**Determination of the thickness of a film with (11-20) faces that gives HgZnTe2 (R3m) a specified mean nearest-neighbour distance**

Calculations with MACE-MPA-0 in MACE are used to find the thickness of a film with (11-20) faces that brings the mean nearest-neighbour distance of HgZnTe2 (R3m) to 2.671 Å within 0.002 Å. Only the following settings can be evaluated: 4.4, 6.7, 8.9 and 11.1 Å.

The starting point is 6.7 Å. The result there is 2.693 Å. The value is too high, and one run alone does not indicate the direction of change. A second run at 11.1 Å gives 2.703 Å.

The previous change moved away from the target. A run on the other side, at 4.4 Å, gives 2.672 Å. This is within the tolerance of the target, and the search ends.

For reference, the complete set of runs is tabulated below in the sequence in which they were carried out.

| thickness (Å) | mean nearest-neighbour distance (Å) |
|---|---|
| 6.7 | 2.693 |
| 11.1 | 2.703 |
| 4.4 | 2.672 |